**Selecting one of the crystals that contain indium by its mean nearest-neighbour distance**

Among 13 crystals that contain indium, I looked for one with a mean nearest-neighbour distance of 1.90 Å within 0.04 Å, calculating the mean nearest-neighbour distance with PET-OMAD-S in UPET for one candidate at a time.

The following table lists the mean atomic mass, already known for every candidate.

| candidate | structure | mean atomic mass (u) |
|---|---|---|
| HfInAu2 | Heusler | 171.8 |
| Al2In2AsN3 | Cm | 50.1 |
| Al3In3Sb5P | Pm | 88.8 |
| In3Ru2Pb | Fmmm | 125.6 |
| AlGaIn2Sn8P4 | P-6m2 | 87.5 |
| Al2Ga3InAs4P2 | Cm | 61.6 |
| In4Cu2AsPSe4 | C222 | 84.0 |
| ScInN2 | R3m | 46.9 |
| AlGa2InSb3As | Cm | 90.2 |
| YAlIn2N4 | Pm | 50.2 |
| Al2Ga3InP6 | Cm | 47.0 |
| InTlB2O6 | R-3 | 43.7 |
| Al7InN8 | Cm | 26.0 |

Within crystals that contain indium, earlier calculations show that the mean nearest-neighbour distance mostly rises together with the mean atomic mass, such that a higher mean atomic mass means a larger mean nearest-neighbour distance. The search followed this trend.

My first calculation was for In3Ru2Pb, giving 2.75 Å. The value exceeds the target. I therefore chose a candidate with a lower mean atomic mass, namely ScInN2 (46.9 u), and obtained 2.10 Å. The result lies above the target, which calls for a lower mean atomic mass. I took Al7InN8, at 26.0 u, and its calculation gave 1.90 Å. This matches the target of 1.90 Å within the tolerance, so the search ended here after three runs.